Target: a strain normal to the plane of 0.30 % ± 0.06 % for W2MoSi3Ge3 (Cm). The setting varied is biaxial strain in the (001) plane, and each run is a PBE calculation in VASP. The available settings are limited to -1.5, -0.75, +0.75 and +1.5 %.

At +0.75 %, the starting point, the result is -0.27 %.

The current value is too low, and a crystal that is stretched in a plane usually gets thinner across it. The search therefore continued with -0.75 %, which produced 0.29 %.

The value is accepted, being within the tolerance, and the search ends.